Calculations with PBEsol in GPAW determine the biaxial strain in the (0001) plane that brings the mean nearest-neighbour distance of GaAs (wurtzite) to 2.4729 Å within 0.0010 Å. Of all settings, only -1.5, -0.75, 0, +0.75 and +1.5 % can be used for runs.

The first run, at -1.5 %, gives 2.4372 Å. The result is too low, and stretching a crystal usually moves its atoms apart. The search therefore continues with 0 %, giving 2.4606 Å.

A straight line through the last two runs reaches the target at about +0.79 %. The nearest available setting, +0.75 %, gives 2.4728 Å. That matches 2.4729 Å within tolerance, and the search stops here, after three runs.

Each run above, listed in sequence:

<table>
<tr><th>strain (%)</th><th>mean nearest-neighbour distance (Å)</th></tr>
<tr><td>-1.5</td><td>2.4372</td></tr>
<tr><td>0</td><td>2.4606</td></tr>
<tr><td>0.75</td><td>2.4728</td></tr>
</table>